**Finding the biaxial strain in the (001) plane that gives TiAg (P4/nmm) a chosen volume per atom**

The question is this. At which biaxial strain in the (001) plane does the volume per atom of TiAg (P4/nmm) reach 16.976 Å³, within 0.030 Å³? We answer it with calculations using PBE+rVV10L in VASP. The available settings are limited to -1.5, 0, +1.5 and +3 %. Other settings cannot be computed.

We start at 0 %. The result is 17.178 Å³. Here the result is too high. Since stretching a crystal usually gives it more volume, we can tell where to look rather than guess. The next run uses -1.5 %, and it yields 16.956 Å³. This meets the target of 16.976 Å³ within the tolerance. The search took two runs. If we interpolate between the runs, 16.976 Å³ is reached exactly at roughly -1.36 %.